**Picking from crystals that contain calcium by Debye temperature**

The aim is a crystal with a Debye temperature of 313.2 K, within 20.0 K, chosen from 13 crystals that contain calcium. Candidates are calculated one by one with PET-MAD-S 1.6 in UPET. The table below lists the mean atomic mass of each candidate, which is already known.

```json
[
  {"candidate": "Sr2Ca2SiGe", "structure": "Pmn2_1", "mean atomic mass (u)": 59.35},
  {"candidate": "Ca2BiCl", "structure": "P3m1", "mean atomic mass (u)": 81.15},
  {"candidate": "Ca3TeC", "structure": "Pm-3m", "mean atomic mass (u)": 51.97},
  {"candidate": "CaCdF4", "structure": "Pmmn", "mean atomic mass (u)": 38.08},
  {"candidate": "Ca3PCl3", "structure": "Pm-3m", "mean atomic mass (u)": 36.79},
  {"candidate": "CaClF", "structure": "P4/nmm", "mean atomic mass (u)": 31.51},
  {"candidate": "Ca4ZnBi", "structure": "P4mm", "mean atomic mass (u)": 72.45},
  {"candidate": "CaO", "structure": "rock salt", "mean atomic mass (u)": 28.04},
  {"candidate": "CaLa2Se4", "structure": "I-42d", "mean atomic mass (u)": 90.54},
  {"candidate": "Ca2CdSe2F2", "structure": "P-4m2", "mean atomic mass (u)": 55.50},
  {"candidate": "CaScSiH", "structure": "P-6m2", "mean atomic mass (u)": 28.53},
  {"candidate": "CaTe", "structure": "rock salt", "mean atomic mass (u)": 83.84},
  {"candidate": "Ca4SO3", "structure": "Pm-3m", "mean atomic mass (u)": 30.05}
]
```

Earlier results for crystals that contain calcium show that those with a higher mean atomic mass mostly have a lower Debye temperature. I use this to guide my choice.

1. For Ca3PCl3, the first candidate, I find 393.9 K.
2. That is too high, so I turn to a crystal with a higher mean atomic mass: Ca3TeC, at 51.97 u. It gives 390.1 K.
3. Too high, then. I move to Sr2Ca2SiGe, whose mean atomic mass is higher at 59.35 u, and get 296.0 K.

That meets the target 313.2 K within the tolerance, so the search ends with this crystal.